Runs with PBEsol in VASP were made to find the share of In replaced by Ga at which ScIn3O6 (R3) had a volume per atom of 11.689 Å³, within 0.100 Å³. The workflow allowed runs at 0, 33.3, 66.7 and 100 % and at no other settings.

Starting at 0 %, the calculated value was 12.498 Å³.
A value that was too high came from the first run, which had used the setting at the end of the range. The search therefore continued with 33.3 % on the only side left, and this run gave 11.698 Å³.
The result lay close enough to the target of 11.689 Å³, so the search stopped here.